How pressure controls the volume per atom of In (I4/mmm)

At what pressure does the volume per atom of In (I4/mmm) reach 25.055 Å³, within 0.090 Å³? Calculations with PBEsol in VASP answer this. The choice of settings is fixed. Calculations can be done at 0, 1, 2 and 4 GPa, and at no other values.

The search begins at 0 GPa, with a result of 25.569 Å³.

Our value is too high. Because pressure lowers the volume per atom, the search moves toward 2 GPa. That run gives 24.564 Å³.

Draw a straight line through the last two results. It hits the target at about 1.0 GPa. We run the nearest setting, 1 GPa, and get 25.065 Å³.

That is close enough to 25.055 Å³. The search stops after three runs.

For reference, every run is listed below in sequence.

```
pressure (GPa)  volume per atom (Å³)
0                             25.569
2                             24.564
1                             25.065
```